### Which biaxial strain in the (001) plane gives BaTiO3 (cubic perovskite) the wanted volume per atom

At which biaxial strain in the (001) plane does BaTiO3 (cubic perovskite) reach a volume per atom of 12.229 Å³, to within 0.030 Å³? This is settled by PBEsol calculations run in VASP. Available settings for the runs: -2.4, -1.6, -0.8 and 0 %, and no others.

Run 1, at 0 %, comes out at 12.533 Å³. Current result is too high, and stretching a crystal usually gives it more volume. That points to -1.6 %, which comes out at 12.275 Å³.

Going further in the same direction, to -2.4 %, gives 12.150 Å³, since the last step did not go far enough. Neither -2.4 % nor -1.6 % comes within tolerance of the target, although the two neighbours bracket 12.229 Å³. Of the two, -1.6 % is closer, at 12.275 Å³. By linear interpolation the target would sit at about -1.89 %.